Finding a crystal with a chosen mean nearest-neighbour distance among crystals that contain titanium

Using vdW-DF-cx in SIESTA 5.4.2, we calculate the mean nearest-neighbour distance of 11 crystals that contain titanium, one at a time, until we find one at 2.74 Å within 0.03 Å.

We already know the mean atomic mass of all candidates, as the following table shows.

| candidate | mean atomic mass (u) |
|---|---|
| CaTiCl2O2 (Pmm2) | 32 |
| ZrTiH2 (Pm) | 35 |
| TiSiSnC (Pmm2) | 52 |
| TiPd3Si3Ge (Pm) | 66 |
| Zr2HfTi3H6 (Pm) | 43 |
| Hf2TiS6 (C2/m) | 66 |
| Ti3InN (Pm-3m) | 54 |
| Sr2HfTiO6 (Fm-3m) | 50 |
| TiPbSb2 (R3m) | 125 |
| TiOs (CsCl type) | 119 |
| HfTiTa2Si4 (R3m) | 88 |

Earlier results for crystals that contain titanium show that those with a higher mean atomic mass mostly have a larger mean nearest-neighbour distance as well. We use this to guide the choice among the candidates.

The search opens with Hf2TiS6, whose calculated mean nearest-neighbour distance is 2.48 Å. The result is below the target. We therefore move to a higher mean atomic mass and try HfTiTa2Si4 (88 u), which gives 2.57 Å. That is too low, so next we take a crystal with a higher mean atomic mass: TiOs, whose mean atomic mass is 119 u. It gives 2.66 Å. We are too low, which points to a crystal with a higher mean atomic mass. With 125 u, TiPbSb2 fits, and it gives 2.74 Å. With that, this crystal meets the target of 2.74 Å, and no further candidates need checking.